# The lattice parameter a of ZrWO5 (I4mm) as a function of pressure

At which pressure does the lattice parameter a of ZrWO5 (I4mm) reach 5.3024 Å, within 0.0007 Å? We answered this with calculations using PBE in CP2K. The available runs are restricted to 0, 1.5, 3, 4.5 and 6 GPa, and intermediate settings were not computed.

A first calculation at 0 GPa yields 5.3255 Å.

It is known that pressure usually shortens the lattice parameters. As the value so far is too high, the search turned to 3 GPa, where the result was 5.3092 Å.

By a linear estimate from the last two results the target lies near 4.3 GPa, so the next run was at 4.5 GPa, the closest available, giving 5.3044 Å.

Since the value moved toward the target without reaching it, we went on to 6 GPa, which yields 5.3027 Å.

The result falls within the tolerance, so no further runs are needed. In total the search took four runs.

For reference, the runs just described are summarised below in the order in which they were performed.

```
pressure (GPa),a (Å)
0,5.3255
3,5.3092
4.5,5.3044
6,5.3027
```